The question is at which pressure the mean nearest-neighbour distance of Si3GeO8 (P-4m2) reaches 1.6041 Å, within 0.0020 Å. We answer it with PBE calculations in VASP 6.6.1. For this question, only the settings 0, 3, 6 and 9 GPa are open to us in the runs.

At 0 GPa, the first calculation gives 1.6246 Å. Known from physics: pressure usually brings the atoms closer together. With the current value too high, the search moves to 3 GPa and obtains 1.6134 Å.

Drawing a straight line through the last two results, we expect the target near 5.5 GPa. The closest setting we can use is 6 GPa. It gives 1.6031 Å. This lies within the tolerance around the target of 1.6041 Å, so the search ends after three runs.